# Density of states at the Fermi level across crystals that contain tantalum: finding a suitable candidate

Using PBE in CP2K, we calculate the density of states at the Fermi level of 13 crystals that contain tantalum one by one until we find a value within 0.06 states/eV per atom of 1.38 states/eV per atom. Previous calculations provide the volume per atom for every candidate:

\begin{tabular}{lrr}
\hline
candidate & structure & volume per atom (Å³) \\
\hline
TiTa & Cmmm & 17.68 \\
Ta3NbC4 & Pm-3m & 11.10 \\
Ta4C3N & Fmm2 & 11.33 \\
TaWC2 & P3m1 & 13.38 \\
ZrTaCu2 & Pmma & 16.43 \\
TaC & rock salt & 11.09 \\
ZrTa & Cmmm & 20.25 \\
Ta2NbC3 & P-3m1 & 11.12 \\
HfTa & Cmmm & 20.04 \\
Ta3Ni3SiGe2 & P-6 & 14.20 \\
TaNb & Cmmm & 18.28 \\
TaMo & Cmmm & 16.83 \\
BaSrTa2O6 & P4/mmm & 13.59 \\
\hline
\end{tabular}

In earlier results for crystals that contain tantalum, candidates with a larger volume per atom mostly showed a higher density of states at the Fermi level. That trend guides the selection here. We start with TaWC2. It gives 0.59 states/eV per atom. Too low. We move to a crystal with a larger volume per atom, namely TaNb (18.28 Å³), which gives 1.40 states/eV per atom. TaNb, at 1.40 states/eV per atom, is close enough to 1.38 states/eV per atom, and the search ends.